# Exercise: setting the density of Ge3SnS4 (Pmmm) by changing the pressure

Here the task is to tune the pressure until the density of Ge3SnS4 (Pmmm) is 4.77 g/cm³, within 0.01 g/cm³. The runs are done with PBEsol in VASP. In this exercise, calculations are limited to 0, 0.5, 1 and 1.5 GPa.

Starting at 0.5 GPa, we obtain 4.80 g/cm³.

At this point the result is too high, and pressure raises the density. The search therefore continues with 0 GPa, which yields 4.77 g/cm³.

This lies within the tolerance of the target, so no further runs are needed.